Our aim is to find the strain along [111] under uniaxial stress at which TiCo3 (Cu3Au type) has a uniaxial stress of 2.4 GPa, within 0.5 GPa. To this end we carry out a series of PET-OMat-S calculations in UPET. We should keep in mind that runs are possible only at -1.5, -0.75, +0.75 and +1.5 %.

Our first run is made at +1.5 % and returns 4.6 GPa. So far the result is too high. Physics tells us that more stretching needs more tensile stress, and following that hint we move to −0.75 %, where the value comes out at −2.4 GPa. If we draw a straight line through the last two results, it meets the target at roughly +0.79 %. We therefore run at +0.75 %, the closest setting available, and obtain 2.3 GPa. This meets the target of 2.4 GPa within the tolerance, which brings the search to an end.